# Adjustment of biaxial strain in the (10-10) plane to obtain a prescribed mean nearest-neighbour distance for ZnGaTlO4 (R3m)

It is to be determined at which biaxial strain in the (10-10) plane the mean nearest-neighbour distance of ZnGaTlO4 (R3m) reaches 2.0099 Å, within 0.0005 Å. This is answered by calculations with PBEsol in VASP 6.6.1. Runs are restricted to the settings 0, +0.75, +1.5 and +2.25 %.

The first run is made at +0.75 % and gives 2.0040 Å.
The value obtained so far is too low. Since stretching a crystal usually moves its atoms apart, the next run is made with +1.5 %, which gives 2.0071 Å.
A linear estimate places the target at about +2.18 %. Since +2.25 % is the nearest setting available, the next run is made there, with a result of 2.0099 Å.
The search therefore ends, the target of 2.0099 Å having been reached within the tolerance after three runs.